Which of 10 crystals that contain phosphorus has a band gap of 3.0 eV, within 0.1 eV? We calculate the band gap one candidate at a time with SCAN in VASP 6.6.1. The calculations start from structures that had already been relaxed with PBEsol. The table below gives the known mean atomic mass of each candidate.

```
candidate,structure,mean atomic mass (u)
GaIn4Sb3P2,Imm2,96
AlIn4As3P2,C2,77
Al5As4P,Imm2,47
Al3As2P,Cmc2_1,44
Ga2In2Sb3P,Fmm2,96
Al5SbAs2P2,I-4m2,47
Hf3Ru3BiP2,P-6,123
K4PbP2,R-3m,61
Ga4Sb3P,Amm2,84
LiMnPO4,I-4,22
```

Earlier results for crystals that contain phosphorus show that those with a higher mean atomic mass mostly have a smaller band gap, and this guided the choice of candidates.

Starting with Al5As4P, the calculated band gap is 1.7 eV. The value falls short of the target, so the next candidate has a lower mean atomic mass. This is LiMnPO4, with 22 u, and it gives 3.1 eV. This is the crystal that was sought, and the search ends here.